Sought is a crystal among 16 crystals that contain tungsten whose effective electron mass is 3.58 mₑ (within 0.05 mₑ). Candidates are calculated one after the other with PBEsol, using GPAW. For reference, band gap is listed below for all candidates, taken from calculations made earlier.

```
candidate         band gap (eV)
BaMgWMoO8 (I-4)           3.156
BaCdWMoO8 (I-4)           2.599
WSeO6 (R-3)               1.391
WSnO4 (P2_13)             3.572
Sr3WO6 (R-3)              3.273
Ba2CaWO6 (I4/m)           2.898
HfWO5 (I4mm)              1.463
Sr2ZnWO6 (Fm-3m)          2.804
Cu2WSnO6 (R-3)            0.640
Ba2SrWO6 (R-3)            2.983
WPbO5 (Pm)                0.912
ZnWPb2O6 (Fm-3m)          2.571
Ba2WPbO6 (I4/m)           1.901
WN2 (Fd-3m)               0.673
WGePbO6 (P2)              3.387
WGe3O8 (C2)               0.689
```

Among crystals that contain tungsten, a larger band gap has mostly been found together with a larger effective electron mass in earlier results. The choice of the next candidate was guided by this. Cu2WSnO6 is calculated first, and its effective electron mass comes out as 0.91 mₑ. With the result below the target, WSnO4 is calculated next, as its band gap of 3.572 eV is larger. This yields 3.59 mₑ. The search is complete at this point. The crystal sought is this one, found after two runs.